To find the biaxial strain in the (0001) plane that gives Ga4C3 (R-3m) a band gap of 0.486 eV (within 0.010 eV), I ran VASP 6.6.1 with EV93 at several settings. I didn't relax the structures with the method used here. They had been relaxed with HSE06 beforehand. Keep in mind that the settings are limited to -1.6, -0.8, 0, +0.8 and +1.6 %.

The starting point was 0 %, which gave 0.519 eV. That is too high. One run doesn't tell which way to go, so I ran a second one at +1.6 %. It gave 0.591 eV.

Drawing a straight line through the last two points gives about -0.73 %. The closest I could run was -0.8 %, which gave 0.461 eV. No setting hits the target. -0.8 % and 0 % sit next to each other, and 0.486 eV falls between their results. Neither is close enough. The best is -0.8 % at 0.461 eV. Linear interpolation puts the target at about -0.46 %.